Here it is shown how the share of Zr replaced by Ti can be found at which the lattice parameter a of ZrO2 (P4_2/nmc) equals 3.5619 Å to within 0.0100 Å. Each run is a calculation with r2SCAN in the unnamed code. For this question, the settings at which runs can be carried out are 0, 25, 50, 75 and 100 %, and no others.

At 0 %, the first run gives 3.6009 Å. The search was started at an extreme setting, and the result came out too high. Only one direction is left open. With 25 %, the next run yields 3.5644 Å. The target is therefore met within the tolerance, and the search ends here after two runs.